Finding the pressure that gives InAlSb2 (P-4m2) a prescribed maximum zone-centre phonon frequency without LO shift

The maximum zone-centre phonon frequency without LO shift of InAlSb2 (P-4m2) is to be brought to 358 cm⁻¹, with a tolerance of 2 cm⁻¹, by varying the pressure. All values are obtained from LDA calculations in GPAW. The settings at which a calculation may be performed are restricted to 0, 2, 4 and 8 GPa.

A first run is made at 0 GPa, and a value of 314 cm⁻¹ is obtained. The first run was made at the extreme setting, and the value obtained is too low. Only settings on one side remain, so 2 GPa is taken next. It gives 325 cm⁻¹. If the last two points are joined by a straight line, the target is met at roughly 8.0 GPa. At 8 GPa, the nearest setting that can be used, the result is 358 cm⁻¹. The result agrees with the target within the tolerance, so the search is stopped after three runs.